We need the strain along [001] under uniaxial stress that brings the mean nearest-neighbour distance of GaInSbN (Pmc2_1) to 2.2040 Å, within 0.0008 Å. Runs are made with r2SCAN in the unnamed code. Results can be obtained only for -2, -1, 0, +1 and +2 %.

Run 1 at 0 % gives 2.2056 Å.

It is known that stretching a crystal usually moves its atoms apart. The value is too high, so -2 % is the next setting. It gives 2.1978 Å.

The results at -2 % and 0 % bracket the target. We run at -1 %. Result: 2.2016 Å.

The search ends without a match. -1 % and 0 % are neighbours, and their results bracket 2.2040 Å. Both miss the tolerance. The closest is 0 % at 2.2056 Å. Linear interpolation puts the target near -0.4 %.